Sheets that contain sulfur screened by minimum direct gap

Starting from 10 sheets that contain sulfur, candidates were calculated one by one with PBE+D3(BJ) in VASP to find one with a minimum direct gap of 0.973 eV, within 0.040 eV. Values of the mean nearest-neighbour distance were available from earlier calculations for all candidates. They are collected in the table below.

| candidate | form | mean nearest-neighbour distance (Å) |
|---|---|---|
| MoSeS | parallel, Se over Mo | 2.446 |
| ZrSeS | turned 180°, Se over S | 2.601 |
| Hf3TeS5 | 2 layers | 2.558 |
| Sn2Se3S | 3 layers | 2.664 |
| GaTlSeS | single layer | 2.539 |
| ZrHfSeS3 | single layer | 2.563 |
| W2Mo2Se3S5 | 2 layers | 2.433 |
| PtSnSeS3 | 2 layers | 2.446 |
| GaIn3Se3S | single layer | 2.540 |
| Ga2SeS | parallel, S over Se | 2.409 |

Among sheets that contain sulfur, a larger mean nearest-neighbour distance mostly went with a smaller minimum direct gap in earlier results, and the search made use of this.

The first candidate was GaTlSeS, with a minimum direct gap of 0.405 eV.

This was too low, so a crystal with a smaller mean nearest-neighbour distance came next: W2Mo2Se3S5, with a mean nearest-neighbour distance of 2.433 Å. It gave 1.424 eV.

Being too high, this pointed to a crystal with a larger mean nearest-neighbour distance. The choice was MoSeS, with 2.446 Å, and it gave 0.979 eV.

The search ended here, since this crystal was the one being looked for.